Calculations with revPBE+D3(BJ), carried out in CP2K, are used to find the biaxial strain in the (0001) plane that brings the minimum direct gap of CdCl2 (R-3m) to 3.54 eV, within 0.02 eV. Runs exist for 0, +1, +2 and +3 % only.

The first run, at 0 %, gives 3.65 eV. Too high a value at the very first setting, which lies at one end of the range, leaves settings on one side only. Of these, +2 % is tried next and gives 3.41 eV. On a straight line through the previous two results the target falls at about +0.9 %. Running at +1 %, the nearest setting, gives 3.53 eV. After three runs, the setting +1 % meets the target of 3.54 eV with a result of 3.53 eV.